In this example we ask which of 9 crystals that contain zinc has a maximum zone-centre phonon frequency without LO shift of 444.2 cm⁻¹, within 9.0 cm⁻¹. The maximum zone-centre phonon frequency without LO shift is calculated for one candidate at a time, using optPBE-vdW in VASP. The following table gives the mean nearest-neighbour distance for every candidate. These values were obtained in earlier calculations.

| candidate | structure | mean nearest-neighbour distance (Å) |
|---|---|---|
| Zn2AlAgTe4 | I-42m | 2.69 |
| ZnSnAs2 | I-42d | 2.55 |
| ZnAlPSe | R3m | 2.40 |
| ZnAlSbSe | R3m | 2.55 |
| Zn3Be2Se4S | I-4m2 | 2.35 |
| NaZn2AlTe4 | I-42m | 2.71 |
| ZnAlSeN | R3m | 2.12 |
| Zn2GaPN4 | I-4 | 1.81 |
| Zn2AlAuTe4 | I-42m | 2.69 |

Within crystals that contain zinc, earlier results show that the maximum zone-centre phonon frequency without LO shift is mostly lower when the mean nearest-neighbour distance is larger. This observation guides the choice that follows.

To begin with, we calculate Zn2AlAgTe4 and find a maximum zone-centre phonon frequency without LO shift of 295.2 cm⁻¹. The result lies below the target. We therefore turn to ZnAlPSe, which has a smaller mean nearest-neighbour distance of 2.40 Å, and obtain 418.4 cm⁻¹. If we draw a straight line through the last two results, we expect the target near a mean nearest-neighbour distance of 2.34 Å. The closest remaining crystal is Zn3Be2Se4S (2.35 Å), which yields 524.6 cm⁻¹. After three runs, the search can be brought to a close. The results so far, read together with the guiding rule, place the mean nearest-neighbour distance of the wanted crystal between 2.35 Å and 2.40 Å. None of the candidates not yet tried lies in this interval. The nearest value obtained was that of ZnAlPSe, at 418.4 cm⁻¹.